## Adjusting share of Pd replaced by Rh to reach a target mean nearest-neighbour distance in Pd (fcc)

The question is at which share of Pd replaced by Rh the mean nearest-neighbour distance of Pd (fcc) reaches 2.7042 Å, within 0.0030 Å. We answer it with PBEsol calculations in Quantum ESPRESSO. Keep in mind that the calculations are available at 0, 25, 50, 75 and 100 % and at no other settings.

We start at 0 %. This gives 2.7422 Å. Starting from an extreme setting, the first result was too high. Settings on that side are exhausted by definition, so we move inward to 25 %. The result there is 2.7256 Å. Fitting a straight line to the last two runs gives about 57 %. The nearest available setting, 50 %, yields 2.7048 Å. That result is close enough to the target, and the search ends.